For MgMnGe (P4/nmm), the thickness of a film with (100) faces giving a maximum atomic spin moment of 2.642 μB within 0.002 μB is searched for, using PBEsol as implemented in the unnamed plane-wave code. The settings considered here are restricted to 3.8, 5.7, 7.7 and 9.6 Å.

The search is begun at 5.7 Å, where 2.688 μB is found.

Since the value is too high and the direction of change is not yet known, a second calculation is carried out at 7.7 Å, yielding 2.647 μB.

The change was in the correct direction but insufficient. A run further on, at 9.6 Å, yields 2.643 μB.

With this value, the target of 2.642 μB is met within the tolerance, so the search was ended after three runs.